The question here is which of 11 nitrogen-doped crystals that contain carbon has a maximum gap near the Fermi level of 0.428 eV, within 0.070 eV. The maximum gap near the Fermi level is calculated one candidate at a time with PBEsol in VASP. From previous calculations, the distance to the site's neighbours is known for all of the candidates. These values are collected in the table.

| candidate | crystal structure | defect | mean distance to neighbours (Å) |
|---|---|---|---|
| SrSnCO | P3m1 | N-doped, cell of 36 atoms | 2.2648 |
| ZrSiC2 | R3m | N-doped, cell of 28 atoms | 1.9699 |
| Si5SnC6 | R3 | N-doped, cell of 48 atoms | 1.9518 |
| CaC2 | C2/c | N-doped, cell of 24 atoms | 1.1942 |
| Al2CO | P-6m2 | N-doped, cell of 32 atoms | 2.0301 |
| SnC | zinc blende | N-doped, cell of 32 atoms | 2.2029 |
| Si3SnC4 | R3m | N-doped, −0.5% biaxial strain in the (111) plane, cell of 32 atoms | 1.9790 |
| NbInC2 | P6_3mc | N-doped, cell of 32 atoms | 2.1493 |
| SiC | P6_3mc | N-doped, cell of 48 atoms | 1.9159 |
| Al4C3 | R-3m | N-doped, −1.5% biaxial strain in the (0001) plane, cell of 28 atoms | 1.9117 |
| Al4CO4 | Cmc2_1 | N-doped, cell of 36 atoms | 1.8835 |

Among nitrogen-doped crystals that contain carbon, the maximum gap near the Fermi level has mostly been found to decrease as the distance to the site's neighbours becomes larger in earlier results, so this helped decide which candidate to try next.

Starting with N-doped CaC2, the maximum gap near the Fermi level comes out as 1.375 eV. Since the result is above the target, a crystal with a larger distance to the site's neighbours is chosen next. This is N-doped Al4CO4, whose distance to the site's neighbours is 1.8835 Å, and it gives 2.769 eV. Here the rule of thumb fails, because the result for N-doped Al4CO4 moved away from the target. The distance to the site's neighbours alone does not decide the outcome, so the search continues. Since the result is above the target, a crystal with a larger distance to the site's neighbours is chosen next. This is N-doped SrSnCO, whose distance to the site's neighbours is 2.2648 Å, and it gives 0.314 eV. A linear estimate points to a distance to the site's neighbours of about 2.2471 Å. Among the remaining crystals, N-doped SnC is closest (2.2029 Å). For it, 0.467 eV is found. Since this lies within the tolerance, this crystal is the one being searched for.